The aim is to find which of 14 crystals that contain thallium has an elastic constant C13 of 13.0 GPa, within 3.0 GPa. The elastic constant C13 is calculated for one candidate at a time with PET-OMat-S in UPET.

The table below lists the formation energy of each candidate as obtained in earlier calculations.

```
candidate            formation energy (eV/atom)
Rb2GaTlCl6 (P4/mmm)                       -1.47
TlSbTe2 (R-3m)                            -0.23
InTlSbN (P3m1)                             0.24
Cr4GaTlC2 (P-6m2)                          0.01
In2TlP3 (I-4m2)                           -0.08
TlIr2Ge2 (P-3m1)                           0.09
Ga2TlP3 (I-4m2)                           -0.18
Sc2TlBi3 (P-6m2)                          -0.26
TlMo6Te8 (R-3)                            -0.24
VTlC2 (R3m)                                0.98
InTlCu2S4 (I-4)                           -0.36
Rb2AlTlCl6 (P4/mmm)                       -1.58
ScTlS2 (R-3m)                             -1.38
ScTlSe2 (R-3m)                            -1.26
```

The choice was guided by a trend found in earlier results for crystals that contain thallium: where the formation energy is higher, the elastic constant C13 is mostly higher as well.

Starting with TlIr2Ge2, the calculated value is 104.0 GPa. Since the result is too high, Rb2AlTlCl6 is chosen next for its lower formation energy of -1.58 eV/atom. Its calculated value is 4.5 GPa. By a straight line through the last two points, the target corresponds to a formation energy of about -1.44 eV/atom. Rb2GaTlCl6, with -1.47 eV/atom, is the closest of the remaining crystals and gives 11.5 GPa. Its value lies within the tolerance, and it is thus the crystal sought.